**The biaxial strain in the (001) plane that gives Ta2VC3 (I4/mmm) a chosen density**

This entry records a search for the biaxial strain in the (001) plane at which Ta2VC3 (I4/mmm) attains a density of 11.91 g/cm³ to within 0.02 g/cm³, using r2SCAN in GPAW 26.7.0. For this question the available runs cover -0.75, 0, +0.75 and +1.5 % only.

The search begins at 0 %, where the result is 11.76 g/cm³.

The value so far is too low, and since stretching a crystal usually lowers its density, the next setting to try is −0.75 %, which gives 11.90 g/cm³. With this the result falls inside the tolerance, so no further runs are needed.